**Which pressure gives Ni2Ir2SiGe3 (Pm) the wanted mean nearest-neighbour distance**

To find the pressure that gives Ni2Ir2SiGe3 (Pm) a mean nearest-neighbour distance of 2.3469 Å within 0.0020 Å, I ran AM05 calculations in VASP. Settings other than 0, 4, 8, 12 and 16 GPa cannot be run.

I started at 12 GPa, which gives 2.3359 Å. The value so far is too low. Since pressure usually brings the atoms closer together, the next run was 8 GPa, which gave 2.3463 Å. That is within the tolerance of the target, so the search ends here.